This section determines the pressure at which the band gap of Bi2SeO2 (I4/mmm) reaches 0.32 eV, within 0.01 eV, using LDA calculations in Quantum ESPRESSO 7.5. The calculations start from structures that had already been relaxed with PBE. Calculations are available only at the settings 0, 1.5, 3 and 4.5 GPa.

A first calculation at 0 GPa yields 0.27 eV. The value from the first run, made at the end of the available range, is too low. The search accordingly moves to the settings that remain on one side, beginning with 1.5 GPa, which gives 0.32 eV. The target of 0.32 eV is thereby met within the tolerance, and the search ends after two runs.